The aim is to find the pressure that gives CoSO4 (Cmcm) a density of 3.91 g/cm³, within 0.01 g/cm³. This is worked out with a series of calculations using PBE in the unnamed plane-wave code. The possible settings are 0, 1.5, 3 and 4.5 GPa. Runs at other values are not an option.

A first calculation at 0 GPa yields 3.69 g/cm³. Physics gives a clear hint here, since pressure raises the density. As the value so far is too low, the next step is 1.5 GPa, which yields 3.77 g/cm³. A linear estimate from the last two runs points to about 4.1 GPa. The nearest setting we can use is 4.5 GPa, and it gives 3.92 g/cm³. That is within the tolerance, so the search ends here after three runs.